This search looks among 11 crystals of space group Immm for a Fermi velocity of 6.2 ×10⁵ m/s within 0.4 ×10⁵ m/s. Each candidate is calculated in turn with PBEsol in VASP. Earlier calculations already provide volume per atom for all candidates, summarised in this table.

| candidate | volume per atom (Å³) |
|---|---|
| NiRh2 | 12.538 |
| AlCo2Ir | 12.082 |
| InCd3 | 22.557 |
| NbVSi2 | 14.087 |
| AgW3 | 15.939 |
| Al2Cu | 14.277 |
| In2Pd | 19.284 |
| Ni2Au | 12.622 |
| Ni2Pd | 11.894 |
| PtRu3 | 14.304 |
| InBi | 28.978 |

Guiding the choice is a rule from earlier results for crystals of space group Immm: a larger volume per atom mostly comes with a higher Fermi velocity.

The first candidate is Ni2Au, with a Fermi velocity of 2.2 ×10⁵ m/s. The value lies below the target. A candidate with a larger volume per atom is needed. In2Pd, at 19.284 Å³, gives 11.3 ×10⁵ m/s. Next, AgW3 is chosen, since its volume per atom of 15.939 Å³ lies nearest to the 15.550 Å³ given by a straight line through the last two results. It gives 4.1 ×10⁵ m/s. With three runs completed, the search comes to an end without finding the wanted crystal. Both the results and the rule behind the search point to a volume per atom between 15.939 Å³ and 19.284 Å³. Among the candidates not yet computed, none has a value in that interval. The best result remains AgW3's, with 4.1 ×10⁵ m/s.